Finding the strain along [001] under uniaxial stress that gives Zn3CdHgTe5 (Cm) a chosen volume per atom

At which strain along [001] under uniaxial stress does the volume per atom of Zn3CdHgTe5 (Cm) come to 30.54 Å³, within 0.01 Å³? We determine this with Stillinger-Weber in LAMMPS 22 Jul 2025. Only the settings 0, +1, +2 and +3 % are open to calculation.

A first calculation at 0 % gives 30.45 Å³.

The value so far is too low. Since stretching a crystal usually gives it more volume, the next run moves to +2 %, which gives 30.63 Å³.

A straight line through the two latest results crosses the target near +1.0 %. We therefore calculate at +1 %, the nearest setting, and get 30.54 Å³.

This lies within the tolerance of the target, so the search ends.